# Selection of a crystal by electron affinity from films with (010) faces

Which of 12 films with (010) faces has an electron affinity of 4.17 eV, within 0.08 eV, is determined with r2SCAN in VASP, the electron affinity being calculated for one candidate at a time. Relaxation of the structures had been carried out beforehand with PBEsol.

Values of the band gap, obtained in earlier calculations, are given for each candidate in the following table.

```
candidate         crystal structure                    film  band gap (eV)
Mg3NiC4(010)                   Immm                   4.3 Å            0.7
AlAgSeS(010)                     Cc                   8.2 Å            2.2
Al2SiGeO7(010)                   Cm                   3.9 Å            1.8
Mg2ZnHg2Te5(010)                 Cm                   6.8 Å            1.8
GeSnO4(010)                    Cmmm                   6.6 Å            1.8
BaCSNCl(010)                 P2_1/m                   9.1 Å            4.4
Ta2O5(010)                        –  13 Å, O at the surface            1.3
Ga2AsP(010)                      Cm                  17.6 Å            1.5
Al3GaS6(010)                     Cm                   3.6 Å            2.1
In3Sb2P(010)                   Imm2                  20.1 Å            0.6
HfTiO4(010)                  P2_1/m                   5.8 Å            4.6
ZrO2(010)                      Pnma                   8.0 Å            5.1
```

Among films with (010) faces, a smaller electron affinity is mostly seen where the band gap is larger, according to earlier results. This guides the selection. The search starts with Mg3NiC4(010), giving 3.27 eV. The value lies below the target. The next candidate, In3Sb2P(010), has a smaller band gap (0.6 eV) and yields 4.20 eV. With this result, the search is concluded. This crystal meets the target.